**Crystals of three elements: selection by elastic constant C12**

This search looks for a crystal among 11 crystals of three elements whose elastic constant C12 comes to 158 GPa, to within 3 GPa. Each is calculated in turn with MACE-MPA-0+D3(BJ) in MACE.

Earlier calculations supply formation energy for all candidates, listed below.

```
candidate	formation energy (eV/atom)
MgTiO3 (cubic perovskite)	-2.70
TiPtS4 (P3m1)	-0.90
CuAgCl2 (P4/mmm)	-0.39
GdScO3 (P3m1)	-3.64
Al3AsP2 (P3m1)	-0.53
Sn3Se2S4 (P3m1)	-0.50
GaIn3Te4 (P3m1)	-0.28
TiSn4S10 (P-3m1)	-0.70
AlGa4P5 (I-4m2)	-0.45
Mo4SeS7 (P3m1)	-0.95
Sb2Te2Se (R3m)	-0.19
```

Earlier results for crystals of three elements show that a higher formation energy mostly comes with a lower elastic constant C12. This guides the choice of candidate. Starting with Sn3Se2S4, the elastic constant C12 comes out as 40 GPa. This lies below the target. A crystal with a lower formation energy is tried next: GdScO3, at −3.64 eV/atom. The result is 156 GPa. That matches the target of 158 GPa, so this crystal is the answer. Search closed after two runs.